We search 10 crystals of space group P-42m for one whose minimum optical phonon frequency equals 71 cm⁻¹ within 3 cm⁻¹. Each candidate requires a calculation with PBEsol, carried out in the unnamed code.

For each candidate, the bulk modulus has already been calculated. These values are collected in the following table.

```
candidate	bulk modulus (GPa)
Al2CdTe4	33.5
LiTaCu2Te4	20.2
Sc2Ga5InN8	166.9
YAl2InN4	155.4
Si14SnC	96.6
ScAl2InN4	167.6
LiTaCu2Se4	23.1
Si14SnPb	82.1
Si14GeSn	87.4
LiTaCu2S4	26.4
```

For crystals of space group P-42m, earlier results indicate that a higher bulk modulus mostly goes with a higher minimum optical phonon frequency, and the choice of candidates is guided by this. For Si14SnPb, taken first, the result is 62 cm⁻¹. This is too low, so a crystal with a higher bulk modulus is chosen next: Si14SnC, with a bulk modulus of 96.6 GPa. It gives 72 cm⁻¹. With this value the target of 71 cm⁻¹ is met within the tolerance, and this crystal is taken as the one sought.